Selection of crystals of space group P3m1 by longitudinal speed of sound

The aim was to find which of 14 crystals of space group P3m1 had a longitudinal speed of sound of 4.6 km/s, within 0.1 km/s. The longitudinal speed of sound was calculated for one candidate at a time with PET-MAD-S 1.6 in UPET. Earlier calculations had already given the volume per atom for every candidate, as shown in the following table.

| candidate | volume per atom (Å³) |
|---|---|
| AlGaInAs3 | 24.7 |
| AlGa3Bi2As2 | 27.3 |
| AlGa2As2N | 18.4 |
| Ta2Nb2CN3 | 11.1 |
| HfWC | 13.8 |
| Ta2VCN2 | 10.3 |
| Ga2InBi3 | 34.2 |
| Zn2CdHgS4 | 22.5 |
| Ru3SiGe4 | 17.6 |
| Al3AsP2 | 21.3 |
| Sn5PbC6 | 16.5 |
| GaInBiP | 28.7 |
| CuPdSnSb | 19.7 |
| CdSnPbTe3 | 31.8 |

Earlier results for crystals of space group P3m1 showed that those with a larger volume per atom mostly had a lower longitudinal speed of sound. This guided the choice of candidates.

The first candidate was GaInBiP, with a longitudinal speed of sound of 3.3 km/s. Since the value was too low, Al3AsP2 was calculated next, as its volume per atom of 21.3 Å³ was smaller. The result was 6.9 km/s. The value exceeded the target, so the search moved to a larger volume per atom, taking AlGa3Bi2As2 (27.3 Å³). It gave 3.9 km/s. A straight line through the last two results put the target at a volume per atom of about 25.9 Å³. Of the crystals left, AlGaInAs3 came nearest (24.7 Å³), and it gave 4.7 km/s. The value was within the tolerance, so this crystal was taken as the result of the search.